Target minimum optical phonon frequency of Au5Sn (R32): determination of the pressure

Calculations with HSE06 in the unnamed code determine the pressure at which the minimum optical phonon frequency of Au5Sn (R32) comes to 49.52 cm⁻¹, within 0.70 cm⁻¹. Calculations are available only at 0, 5, 10, 15 and 20 GPa.

At 0 GPa, the first result is 38.71 cm⁻¹. Since the first run, at an extreme setting, came out too low, only the settings on one side remain. Setting 5 GPa follows and gives 43.71 cm⁻¹. By a straight line through the last two results, the target lies at about 10.8 GPa. Run at the nearest setting, 10 GPa: 47.62 cm⁻¹. Not far enough yet. Continuing to 20 GPa gives 53.97 cm⁻¹. The last two runs, joined by a straight line, reach the target at about 13.0 GPa. The run at 15 GPa, the nearest setting, yields 50.95 cm⁻¹. The search ends without a match. Settings 10 GPa and 15 GPa are neighbours whose results bracket 49.52 cm⁻¹, yet both fall outside the tolerance. Closest is 15 GPa, at 50.95 cm⁻¹, and a straight line between the two results meets the target near 12.9 GPa.